Which pressure gives Nb3Si (Pm-3n) a mean nearest-neighbour distance of 2.6068 Å, within 0.0020 Å? We address this with r2SCAN calculations in GPAW. Calculations are available only at 0, 2, 4, 6 and 8 GPa.

The first run, at 0 GPa, gives 2.6237 Å. The result to date is too high. The next step follows from the fact that pressure usually brings the atoms closer together. Setting 2 GPa gives 2.6145 Å. The last two runs define a straight line. This line meets the target at about 3.7 GPa. We use 4 GPa, the nearest available setting, and obtain 2.6057 Å. The target, 2.6068 Å, is thus met within the tolerance. In total the search took three runs.

The table below gives every run in chronological order.

| pressure (GPa) | mean nearest-neighbour distance (Å) |
|---|---|
| 0 | 2.6237 |
| 2 | 2.6145 |
| 4 | 2.6057 |